# Control of mean nearest-neighbour distance in Ga2In4Sb3P3 (C2) by share of P replaced by As

For Ga2In4Sb3P3 (C2), we seek the share of P replaced by As that yields a mean nearest-neighbour distance of 2.501 Å to within 0.003 Å, by means of LDA calculations in CP2K. Runs are available exclusively at 0, 33.3, 66.7 and 100 %, and no intermediate settings were examined.

The search begins at 0 %, where the value is 2.491 Å. With the extreme setting yielding an insufficient value in the first run, the remaining candidates all lie on a single side. The subsequent calculation at 33.3 % returns 2.502 Å. As this matches 2.501 Å within the tolerance, the procedure is complete after two runs.